The task: find the pressure that gives Si5SnC6 (C2) a density of 4.016 g/cm³, within 0.020 g/cm³. We use GFN1-xTB in tblite. Only the settings 0, 5, 10, 15 and 20 GPa are available for a run, and the search stays within them.

A first run at 0 GPa returns 3.972 g/cm³.

The current result is too low. Since pressure raises the density, the next run moves to 5 GPa, which gives 4.070 g/cm³.

No available setting meets the target of 4.016 g/cm³. The neighbouring settings 0 GPa and 5 GPa bracket it, yet both miss the tolerance. Of the two, 0 GPa comes closest at 3.972 g/cm³, and a linear interpolation places the target near 2.2 GPa.